Problem: at which pressure does the lattice parameter a of In2PI (P-6m2) reach 4.132 Å, within 0.010 Å? We answer this with calculations using rev-vdW-DF2 in VASP 6.6.1. Only the settings 0, 1, 2 and 4 GPa are available for the calculations.

Start with a run at 0 GPa. This gives 4.213 Å. We have a value that is too high. It is known that pressure usually shortens the lattice parameters. That points the search toward 2 GPa. With 2 GPa we obtain 4.128 Å. The tolerance is met. The search took two runs.